# A step-by-step search among crystals of three elements for a target maximum zone-centre phonon frequency without LO shift

Here is our question. Which of 11 crystals of three elements has a maximum zone-centre phonon frequency without LO shift of 187.2 cm⁻¹, within 20.0 cm⁻¹? We calculate the maximum zone-centre phonon frequency without LO shift for one candidate at a time, using PBE in the unnamed plane-wave code. The next table shows one known value per candidate. It is the mean nearest-neighbour distance, taken from earlier calculations.

\begin{tabular}{lrr}
\hline
candidate & structure & mean nearest-neighbour distance (Å) \\
\hline
TaNbN2 & P-3m1 & 2.23 \\
ScGaO3 & R-3c & 1.88 \\
Ti2Sn3O10 & P4\_2/mnm & 2.00 \\
NaNbS3 & R3c & 2.40 \\
BaZrTe3 & P6\_3/mmc & 3.11 \\
BaLiF3 & cubic perovskite & 2.18 \\
KInF4 & I-4m2 & 2.14 \\
TaNbN & P4/nmm & 2.23 \\
GaIn2Sb3 & Cm & 2.77 \\
Ba3Zr2Te7 & I4/mmm & 3.03 \\
In2AsN & R3m & 2.32 \\
\hline
\end{tabular}

The mean nearest-neighbour distance is a good guide here. For crystals of three elements, earlier results show that a larger mean nearest-neighbour distance mostly means a lower maximum zone-centre phonon frequency without LO shift. We choose candidates with this in mind. First we calculate NaNbS3. The result is 446.9 cm⁻¹. The target is lower than this. We move to a crystal with a larger mean nearest-neighbour distance. That is Ba3Zr2Te7, at 3.03 Å. The result is 185.5 cm⁻¹. So this crystal matches the target of 187.2 cm⁻¹. We can stop the search now.